This study searches 15 crystals that contain gallium for a formation energy of -0.8282 eV/atom within 0.0400 eV/atom. Each candidate is evaluated in turn with PET-OMat-S+D3(BJ) as implemented in UPET 0.3.1. Previously computed values of the volume per atom are collected for all candidates in the following table.

| candidate | volume per atom (Å³) |
|---|---|
| AlGaIn4Sb6 (Cm) | 32.94 |
| Ga4In4Se5S3 (P3m1) | 25.73 |
| AlGaInSb2As (Pm) | 28.76 |
| GaIn3S4 (Pm) | 24.90 |
| GaIn2Se2S (Cm) | 26.82 |
| Ga4Te2SeS (P3m1) | 26.44 |
| CsGaS2 (C2/c) | 30.64 |
| Ga2Te5 (I4/m) | 30.29 |
| Sc2GaIn2N5 (Cm) | 11.52 |
| GaSBr (Pmmn) | 22.89 |
| MgGa2Se4 (R-3m) | 24.10 |
| Sc4Al2GaN7 (R3m) | 10.12 |
| AlGaIn3AsP4 (Cm) | 23.73 |
| Al3Ga5S8 (P3m1) | 21.30 |
| GaIn2Sb3 (I-4m2) | 32.89 |

For crystals that contain gallium, earlier data suggest that the formation energy is mostly higher where the volume per atom is larger, which is used to direct the search.

1. AlGaIn3AsP4 is calculated first and gives -0.2807 eV/atom.
2. As this exceeds the target, a crystal with a smaller volume per atom is chosen next: Sc4Al2GaN7, with 10.12 Å³, which gives -1.5938 eV/atom.
3. As this falls short of the target, a crystal with a larger volume per atom is chosen next: Al3Ga5S8, with 21.30 Å³, which gives -0.8019 eV/atom.

The result agrees with -0.8282 eV/atom within the tolerance, so this crystal is the one sought.